Finding the thickness of a film with (001) faces that gives CaC2 (I4/mmm) a chosen minimum direct gap

We want the minimum direct gap of CaC2 (I4/mmm) at 2.71 eV, within 0.04 eV. Calculations with r2SCAN in GPAW 26.7.0 tell us which thickness of a film with (001) faces achieves this. The answer has to come from a fixed set of settings, because runs are possible only at 6.3, 9.5, 12.7 and 15.8 Å.

We begin at 9.5 Å, which gives 2.13 eV. That is too low, and one run does not show which way to go, so we try 6.3 Å. It gives 2.72 eV. The result matches 2.71 eV within the tolerance, which ends the search.